Among 11 films that contain arsenic, a crystal is sought whose electron affinity is 3.394 eV ± 0.030 eV. Candidates are calculated one by one with revPBE in GPAW. The atomic positions and cell shapes come from an earlier relaxation with PBEsol.

The band gap of each candidate is known from earlier calculations and is listed below.

| candidate | crystal structure | film | band gap (eV) |
|---|---|---|---|
| CdGeAs2(110) | – | 8 Å, As at the surface | 0.61 |
| Al3Ga2AsP4(010) | Cm | 3.9 Å | 2.10 |
| MgCd2AsP(11-20) | P3m1 | 4.2 Å | 1.02 |
| Ga5As3P2(010) | Cm | 3.9 Å | 1.77 |
| GaIn2AsP2(100) | Imm2 | 8.2 Å | 1.24 |
| Ga2SbAs(11-20) | R3m | 10.4 Å | 0.58 |
| CaYAsS(110) | P4/mmm | 11.4 Å | 0.34 |
| AlGa3As2P2(010) | Cm | 7.9 Å | 1.18 |
| In2AsP(11-20) | P3m1 | 6.3 Å | 1.19 |
| In3Sb2As(11-20) | P3m1 | 4.5 Å | 1.32 |
| Al3SbAsP(010) | Cm | 8.2 Å | 1.09 |

Rule from earlier results, limited to films that contain arsenic: a larger band gap mostly goes with a smaller electron affinity. This rule guides the choice. Run 1: GaIn2AsP2(100), 3.777 eV. Since the value lies above the target, Ga5As3P2(010) is chosen for its larger band gap of 1.77 eV. It yields 3.381 eV. The tolerance is met, and this crystal is the one looked for. The search took two runs.